## Selecting a candidate by band gap from crystals that contain gallium

Question: which of 17 crystals that contain gallium has a band gap of 2.57 eV, within 0.10 eV? The band gap is calculated for one candidate at a time with MS2 in GPAW. The crystal structures had been relaxed with LDA before these calculations.

Known values of mean atomic mass for all candidates are given in the following table.

| candidate | mean atomic mass (u) |
|---|---|
| Ga3InO6 (R3) | 42.0 |
| GaInN2 (Pmn2_1) | 53.1 |
| Ga3AsP2 (P3m1) | 57.7 |
| LiGaNi (P-62m) | 45.1 |
| Al2GaInS6 (Cm) | 43.1 |
| Al3Ga5Sb3As2N3 (P3m1) | 61.7 |
| Al2GaInO6 (Cm) | 33.5 |
| GaCuTeSe (I2_12_12_1) | 85.0 |
| GaBSbP (P3m1) | 58.3 |
| TiGaNi (P-62m) | 58.8 |
| GaBSbAs (P3m1) | 69.3 |
| RbGaCuAs2 (P-4m2) | 73.7 |
| GaInAsP (P3m1) | 72.6 |
| GaSiGe2 (P2) | 60.8 |
| GaInSbAs (P3m1) | 95.3 |
| GaIn3Te4 (I422) | 115.6 |
| Lu2ScGaO6 (P-6m2) | 56.1 |

Guided by earlier results for crystals that contain gallium, where a higher mean atomic mass mostly came with a smaller band gap, the search picks candidates accordingly.

1. The first candidate is GaBSbP, and its band gap comes out as 0.95 eV.
2. Since the result falls short, Al2GaInO6 is chosen for its lower mean atomic mass of 33.5 u. Result: 3.14 eV.
3. On a linear estimate, the target corresponds to a mean atomic mass of about 40.0 u. Running Ga3InO6, the closest remaining candidate at 42.0 u, gives 2.60 eV.

The crystal meets the requirement, so no further candidates are checked. Total: three runs.